The biaxial strain in the (0001) plane is varied until the Fermi velocity of Cu2Pt (P-3m1) comes to 7.976 ×10⁵ m/s, within 0.010 ×10⁵ m/s. The runs use PBE in SIESTA 5.4.2. Only 0, +0.5, +1 and +1.5 % are possible as settings for the runs.

Starting at 0 %, the calculation gives 8.217 ×10⁵ m/s. The result of the first run, taken at an end of the available settings, is too high. This leaves the settings on one side only. With +0.5 %, the calculation gives 8.146 ×10⁵ m/s. By a linear estimate from the last two runs, the target lies at about +1.70 %. The next run uses the nearest setting, +1.5 %, and gives 7.977 ×10⁵ m/s. That lies within the tolerance around the target of 7.976 ×10⁵ m/s. The search stops here.

Below is a summary of all the runs, kept in the order in which they were done.

```
strain (%)  mean Fermi velocity (×10⁵ m/s)
0                                    8.217
0.5                                  8.146
1.5                                  7.977
```